Goal: among 12 crystals that contain vanadium, find one whose net spin moment per atom is 0.84 μB within 0.03 μB. Calculations use PBEsol+SOC in VASP, one crystal at a time. The structures were relaxed beforehand with r2SCAN.

The table lists the density of states near the Fermi level of each candidate from earlier calculations.

```
candidate,DOS within 0.2 eV of the Fermi level (states/eV per atom)
VO2 (rutile),0.513
VCu8 (I4/mmm),0.705
VPt (CsCl type),1.697
V3Cu (Pm-3n),1.635
VPb2O4 (I4/mmm),0.311
VO2 (P4_2/mnm),0.516
HfNbV2N4 (P4/mmm),0.737
TiVO4 (I-4m2),0.531
V2O3 (R-3c),0.688
Sr2VO4 (I4/mmm),0.323
Ca2VO4 (I4/mmm),0.301
VCdO3 (I4/mcm),0.436
```

In crystals that contain vanadium, a larger net spin moment per atom mostly goes with a higher density of states near the Fermi level, according to earlier results. This guides the search.

We calculate VPb2O4 first and get 0.14 μB.

Too low. Next is V3Cu, whose density of states near the Fermi level is higher, at 1.635 states/eV per atom. The result is 0.19 μB.

The value is below the target. We move to a higher density of states near the Fermi level and try VPt (1.697 states/eV per atom), which gives 0.96 μB.

Across three runs, the search did not reach its goal. The data and the guiding rule place the wanted density of states near the Fermi level between 1.635 states/eV per atom and 1.697 states/eV per atom. There is no untried candidate in that interval. The nearest value was 0.96 μB, for VPt.